## Exercise: screening crystals of two elements by maximum zone-centre phonon frequency without LO shift

We look for a crystal with a maximum zone-centre phonon frequency without LO shift of 1267 cm⁻¹, give or take 10 cm⁻¹, among 12 crystals of two elements. The calculations use PBE in VASP and are done for one candidate at a time. For each candidate, the volume per atom is available from earlier calculations, as listed here.

```
candidate     structure  volume per atom (Å³)
PtBi4            P4/nbm                29.028
CaB6              Pm-3m                10.195
MoSi2            I4/mmm                13.589
RuGe          CsCl type                13.995
SiSn               C2/c                27.425
Co3Ru        Cu3Au type                11.428
Pd2Si      antifluorite                15.679
NbO2           I4_1/amd                12.014
RhRu3              Pmmn                13.815
FeTe          NiAs type                18.693
Si7Ge             P-43m                20.788
LaSc3             Fm-3m                27.577
```

Earlier calculations on crystals of two elements show that the maximum zone-centre phonon frequency without LO shift mostly decreases as the volume per atom increases. This rule, which we apply only to crystals of two elements, guides the choice.

A calculation for Si7Ge comes first and yields 490 cm⁻¹. This is too low, so we turn to a crystal with a smaller volume per atom: Co3Ru, with 11.428 Å³. It gives 224 cm⁻¹. The value for Co3Ru is further from the target than before. This shows that the volume per atom alone does not fix the result, and the search continues. We are below the target, so we move to CaB6, with a smaller volume per atom of 10.195 Å³. Its result is 1265 cm⁻¹. This crystal meets the requirement, and we stop here after three runs.